**What strain along [110] under uniaxial stress gives MgF2 (rutile) the mean nearest-neighbour distance we are after**

At what strain along [110] under uniaxial stress does the mean nearest-neighbour distance of MgF2 (rutile) reach 2.0162 Å, to within 0.0004 Å? Calculations with PBE in VASP 6.6.1 answer the question. The calculations can only be run at a fixed set of settings, however: -0.8, 0, +0.8 and +1.6 %.

At +0.8 %, the starting point, the result is 2.0151 Å. At this point the value is too low. It is well established that stretching a crystal usually moves its atoms apart, so +1.6 % is the sensible next step. It gives 2.0161 Å. Close enough to the target of 2.0162 Å, that result ends the search.